Target: a volume per atom of 11.343 Å³ for Sc2AlGaO6 (Cm), within 0.007 Å³. The setting varied is strain along [100] under uniaxial stress, and the volume per atom is calculated with SevenNet-0 using SevenNet. Runs are available only at -1.5, -0.75, 0, +0.75 and +1.5 %.

Run 1 was made at 0 % and gave 11.284 Å³. Current result: too low. It is known that stretching a crystal usually gives it more volume. That points to +0.75 %, which gives 11.321 Å³. From the last two points, a linear estimate places the target at about +1.20 %. The run at +1.5 %, the closest setting, returns 11.358 Å³. No available setting meets the target. Neighbours +0.75 % and +1.5 % bracket 11.343 Å³, yet both miss the tolerance. Closest: +1.5 %, at 11.358 Å³. Linear interpolation puts the target at about +1.20 %.

For reference, the runs are tabulated here in the sequence in which they were carried out.

| strain (%) | volume per atom (Å³) |
|---|---|
| 0 | 11.284 |
| 0.75 | 11.321 |
| 1.5 | 11.358 |